The task is to find which of 11 crystals of space group Pm has a volume per atom of 14.0 Å³, to within 0.5 Å³. The volume per atom is calculated for one candidate at a time with PBEsol in VASP 6.6.1.

The candidates and their known mean atomic masses are listed below.

| candidate | mean atomic mass (u) |
|---|---|
| HfTiSiGe | 82 |
| Si5Ge5Pb2 | 76 |
| Ti4Ni4Si2GeSn | 56 |
| YSc6Ga3N10 | 35 |
| Al7GaN8 | 23 |
| Co6NiRh | 64 |
| Cd3Ni3Te4 | 102 |
| NbVCN | 42 |
| CoNi2AgGe4 | 72 |
| Ga4AsP3 | 56 |
| ScAlN2 | 25 |

For crystals of space group Pm, previous results indicate that the volume per atom is mostly larger where the mean atomic mass is higher. The choice of the next candidate follows this trend.

The first calculation, for Cd3Ni3Te4, yields 22.1 Å³. Being too high, this points towards a lower mean atomic mass. The candidate Co6NiRh, with a mean atomic mass of 64 u, gives 10.9 Å³. The last two results, joined by a straight line, point to a mean atomic mass of about 75 u. Si5Ge5Pb2, with 76 u, is the closest remaining candidate and gives 24.1 Å³. From the last two results, a linear estimate puts the target at a mean atomic mass of roughly 67 u. Among those left, CoNi2AgGe4 is nearest with 72 u. It yielded 14.1 Å³. That is within tolerance. CoNi2AgGe4 gives 14.1 Å³ against a target of 14.0 Å³, found in four runs.